### Which pressure brings Zr3GaMo3Sn (R3) to the desired volume per atom

For Zr3GaMo3Sn (R3), the aim was to find the pressure at which the volume per atom reaches 17.16 Å³, to within 0.06 Å³. The calculations were made with PBEsol in Quantum ESPRESSO. The calculations can only be carried out at 0, 3, 6, 9 and 12 GPa, so the answer is limited to these settings.

A first run at 6 GPa gave a value of 17.28 Å³. It is known that pressure lowers the volume per atom. As the value was too high, the next run used 12 GPa, and the result was 16.75 Å³. With the target between the values at 6 GPa and 12 GPa, I chose 9 GPa in between. It gave 17.00 Å³. Neither 6 GPa nor 9 GPa gives a result within the tolerance, although these two settings are neighbours and their results lie on either side of 17.16 Å³. Of the two, 6 GPa comes closest with 17.28 Å³. Interpolating linearly between them would put 17.16 Å³ at about 7.3 GPa.